The 13 crystals of space group C2/m are searched for a Fermi velocity of 3.407 ×10⁵ m/s, within 0.100 ×10⁵ m/s, by calculating one candidate at a time with PBEsol in Quantum ESPRESSO 7.5.

The table gives the mean atomic mass, already known, for every candidate.

| candidate | mean atomic mass (u) |
|---|---|
| CoSi | 43.5 |
| Cu3Ir | 95.7 |
| NiCu3 | 62.3 |
| CoPd | 82.7 |
| RhRu | 102.0 |
| CoPt | 127.0 |
| CoRh | 80.9 |
| Au | 197.0 |
| FeNi | 57.3 |
| NiPd | 82.6 |
| AuSe | 138.0 |
| RhIr3 | 169.9 |
| Cu2AgIr | 106.8 |

Among crystals of space group C2/m, those with a higher mean atomic mass have mostly had a higher Fermi velocity in earlier results, and the choice of candidates follows this. The first candidate is RhIr3, with a Fermi velocity of 5.683 ×10⁵ m/s. Too high. Next is CoPt, whose mean atomic mass is lower at 127.0 u, giving 3.368 ×10⁵ m/s. With the result inside the tolerance of the target, this crystal is the one sought. The search took two runs.